Among 10 crystals that contain molybdenum, we look for a band gap of 1.768 eV, give or take 0.010 eV. The candidates are calculated one after another using PBE+D2 in Quantum ESPRESSO. Before these calculations, all structures had been relaxed with rev-vdW-DF2. Below, each candidate is listed with its mean atomic mass, which we already know.

| candidate | mean atomic mass (u) |
|---|---|
| MoSe2 (R3m) | 85 |
| MoTeSe (Imm2) | 101 |
| MoS2 (P6_3/mmc) | 53 |
| Mo2GeSnTe6 (R3) | 115 |
| Mo2Te3Se (P3m1) | 109 |
| MoTeSe (Pm) | 101 |
| MoSe2 (P6_3/mmc) | 85 |
| Mo4Te5Se3 (Pm) | 105 |
| MoTeSe (C2/m) | 101 |
| MoO3 (P2_1/m) | 36 |

For crystals that contain molybdenum, earlier results suggest a simple guide: a higher mean atomic mass usually comes with a smaller band gap. Our first calculation is for MoS2, and it gives a band gap of 0.874 eV. That is too low, so the next candidate should have a lower mean atomic mass: MoO3, with 36 u. It gives 1.769 eV. That lies close enough to 1.768 eV, so this is the crystal the search was meant to find.